**Tuning the volume per atom of W3C (Pnma) by biaxial strain in the (010) plane**

For W3C (Pnma), the question is which biaxial strain in the (010) plane gives a volume per atom of 12.754 Å³, with a tolerance of 0.010 Å³. The runs use r2SCAN in VASP. Calculations are available only at -2.4, -1.6, -0.8 and 0 %.

The calculation at 0 %, the first in the series, gives 13.051 Å³. So far the value is too high. It is known that stretching a crystal usually gives it more volume, and this points to -1.6 % as the next setting. The calculation there gives 12.841 Å³. Drawing a straight line through the last two results puts the target near -2.26 %. The run is made at -2.4 %, the nearest available setting, and gives 12.759 Å³. That is close enough to the target of 12.754 Å³, and the search stops here.

The following table gives every run mentioned above, listed in the order they were made.

```
strain (%),volume per atom (Å³)
0,13.051
-1.6,12.841
-2.4,12.759
```